### Lattice parameter a of TaB2 (P6/mmm) and the pressure required for a given value

The task is to find the pressure at which TaB2 (P6/mmm) has a lattice parameter a of 3.082 Å, to within 0.001 Å. The answer is sought through PET-OMAD-S calculations in UPET 0.3.1. The available runs are limited to the settings 0, 2, 4 and 8 GPa.

A first run at 4 GPa gives 3.076 Å. The value so far is too low. Since pressure usually shortens the lattice parameters, the next setting is 0 GPa, which gives 3.088 Å.

Drawing a straight line through the two latest results gives roughly 2.0 GPa. The run is made at 2 GPa, the nearest available, and returns 3.082 Å. This falls within the tolerance of the target, so the search ends.